**Tuning the density of MgZn2O3 (P3m1) by biaxial strain in the (10-10) plane**

The workflow varies the biaxial strain in the (10-10) plane for MgZn2O3 (P3m1). It stops when the calculated density is within 0.005 g/cm³ of 4.673 g/cm³. All runs use PBEsol in VASP 6.6.1. Only the settings -0.75, 0, +0.75 and +1.5 % are available for runs.

A first calculation is made at 0 %. It returns 4.737 g/cm³.

The value so far is too high. Since stretching a crystal usually lowers its density, the next setting is taken from the side this points to. That setting is +1.5 %. It gives 4.674 g/cm³.

The result is close enough to the target. The search finishes after two runs.